Ionisation energy as a selection criterion for films with (100) faces

Which of 11 films with (100) faces has an ionisation energy of 6.12 eV, within 0.05 eV? The ionisation energy is calculated with r2SCAN in VASP 6.6.1, one candidate at a time.

Earlier calculations have already determined the band gap of each candidate. These values are listed here.

```
candidate        crystal structure    film  band gap (eV)
Ba2SnPbO6(100)                I4/m   8.9 Å            0.8
MnSeO3(100)                   Pnma   6.0 Å            2.1
ZrS2(100)                   Pca2_1  12.8 Å            1.5
CdCu2GeSe4(100)              I-42m   5.7 Å            1.0
Al2GaAs3(100)                 Imm2  12.1 Å            1.3
Ag2S3(100)                    Fdd2   6.0 Å            1.1
ZnCd2Se2S(100)               I-4m2   6.3 Å            2.0
BaSrF4(100)                 P4/nmm   8.4 Å            6.3
MgHg2Te3(100)                I-4m2   4.6 Å            1.7
CdHgS2(100)                 Pmn2_1   4.2 Å            2.2
SiO2(100)                 I4_1/amd   7.0 Å            5.2
```

The choice is guided by a trend seen in earlier results for films with (100) faces: where the band gap is larger, the ionisation energy is mostly higher.

First, Ag2S3(100) is calculated, with an ionisation energy of 5.76 eV.

Since the value falls short of the target, we turn to a crystal with a larger band gap, ZnCd2Se2S(100) (2.0 eV). Its result is 5.87 eV.

The value is too low. Moving to a larger band gap, we calculate CdHgS2(100), whose band gap is 2.2 eV, and obtain 6.14 eV.

This crystal is the one sought, and the search ends.